# A search over films with (100) faces for a chosen electron affinity

The task is to find, among 12 films with (100) faces, a crystal whose electron affinity is 4.681 eV to within 0.100 eV. Each candidate is calculated in turn with HSE06@PBE, using GPAW. The structures entering these calculations come from an earlier relaxation with r2SCAN. Before starting, we gather the band gap of each candidate from earlier calculations in the following table.

| candidate | crystal structure | film | band gap (eV) |
|---|---|---|---|
| SrHBr(100) | P4/nmm | 6.3 Å | 4.7 |
| HfO2(100) | Pca2_1 | 10.4 Å | 6.0 |
| AlGa2N3(100) | Cmc2_1 | 9.5 Å | 3.5 |
| Cs2PdI6(100) | I4/mmm | 4.4 Å | 1.7 |
| SiGeO4(100) | Cmmm | 6.1 Å | 5.2 |
| LaHS(100) | P4/nmm | 12.2 Å | 1.7 |
| BaH2(100) | Pnma | 6.6 Å | 3.6 |
| BaCdSbF(100) | P4/nmm | 4.6 Å | 1.2 |
| Ga5As3P2(100) | Imm2 | 3.9 Å | 2.4 |
| GaAlAs2(100) | Pmn2_1 | 6.1 Å | 0.9 |
| GaInAg2Se4(100) | I-4 | 9.0 Å | 1.5 |
| Al2InSb3(100) | Imm2 | 8.9 Å | 1.4 |

Among films with (100) faces, earlier results show that the electron affinity is mostly smaller when the band gap is larger, which gives us a sensible order in which to test the candidates.

We begin the search with SrHBr(100), obtaining an electron affinity of 1.283 eV. The result lies below the target. Following the rule of thumb, we pick a crystal whose band gap is smaller, namely GaAlAs2(100) (0.9 eV), and obtain 4.663 eV. The search among the crystals is complete, since this one meets the target of 4.681 eV.